**Finding a target elastic constant C11 among crystals that contain silicon**

Among 11 crystals that contain silicon, which one comes to an elastic constant C11 of 134.6 GPa, within 10.0 GPa? To find out, GFN1-xTB calculations are run in tblite 0.8.0, one crystal at a time.

For each candidate, the mean nearest-neighbour distance is already available from earlier work. The table lists them.

```
candidate          mean nearest-neighbour distance (Å)
Si4GeC5 (I-4m2)                                 1.9441
NbSi3Ge3C (R3m)                                 2.1512
ZrSi3C4 (P3m1)                                  1.9633
Si2PbN4 (R3m)                                   1.9099
Si9Sn (R3m)                                     2.4264
Si2Ge7Sn (R3m)                                  2.4871
Si2Ge3Sn (P3m1)                                 2.4790
TiSi5N8 (F-43m)                                 1.8642
Si5Ge2SnC4 (P3m1)                               2.0083
SiSn4 (R-3m)                                    2.6862
Si5SnC6 (P31m)                                  1.9307
```

Among crystals that contain silicon, a larger mean nearest-neighbour distance has mostly gone with a lower elastic constant C11 in earlier results. The search uses this to pick candidates. For Si2Ge7Sn, the first candidate, the result is 109.0 GPa. Since the value lies below the target, we take Si9Sn, whose mean nearest-neighbour distance is smaller at 2.4264 Å. Its result is 134.2 GPa. This crystal is the one that was looked for, so the search stops here.